## Shear strain between [1-100] and [0001] needed for a given band gap in Si4SnC5 (R3m)

We look for the shear strain between [1-100] and [0001] that brings the band gap of Si4SnC5 (R3m) to 1.52 eV, within 0.01 eV, using LAK calculations in VASP. Structures had been relaxed with PBE before these calculations. Runs are possible only at the following settings: 0, +2.25, +4.5 and +6.75 %.

The first run, at 0 %, gives 1.70 eV. Since the first run sat at one end of the range and came out too high, only the settings on the opposite side are left. +2.25 % is next and gives 1.63 eV. The last two runs give a linear estimate of about +5.8 %. At +6.75 %, the nearest available setting, the result is 1.49 eV. The target lies between the results at +2.25 % and +6.75 %, so the next run is at +4.5 %. It gives 1.56 eV. No setting meets the target. +4.5 % and +6.75 % are neighbours whose results bracket 1.52 eV, but neither lies within the tolerance. The closer is +6.75 %, with 1.49 eV. A straight line between the two reaches 1.52 eV at about +5.8 %.